Calculations with GFN1-xTB in tblite are used to track down the strain along [100] under uniaxial stress at which the mean nearest-neighbour distance of Ga3AlAs4 (I-42m) comes to 2.4515 Å, allowing a margin of 0.0005 Å. Runs are available at 0, +1, +2 and +3 % and at no other settings.

The search begins at 0 %, where the result is 2.4506 Å. It is known that stretching a crystal usually moves its atoms apart. Since the value found so far is too low, the search shifts accordingly to +1 %, where the result is 2.4530 Å. The search closes without a match. The target of 2.4515 Å lies between the results for 0 % and +1 %, two adjacent settings, but both miss by more than the tolerance allows. Of the pair, 0 % comes nearest with 2.4506 Å. Interpolating linearly between them puts the target at about +0.4 %.